We search for the biaxial strain in the (0001) plane that brings the density of Al2PN (R3m) to 2.77 g/cm³ within 0.01 g/cm³, using MACE-MPA-0 in MACE 0.3.16. Runs are available at -3, -1.5, 0, +1.5 and +3 % and at no other setting.

Our first run uses -3 % and returns 2.83 g/cm³. It is known that stretching a crystal usually lowers its density. As the present result is too high, the search continues with -1.5 % and finds 2.77 g/cm³. The value is close enough to the target, so the search concludes after two runs.